We seek the biaxial strain in the (001) plane at which KLaTi2O6 (I-42m) has a band gap of 1.862 eV, within 0.020 eV. The calculations use PBEsol in the unnamed plane-wave code. Only the following settings can be computed: -1.5, 0, +1.5 and +3 %.

We start at +3 %. The result is 1.778 eV.
An extreme setting was tried first. The value there is too low. Only one direction is left open. Setting +1.5 % is run next. It yields 1.871 eV.
This is close enough. The search is complete after two runs.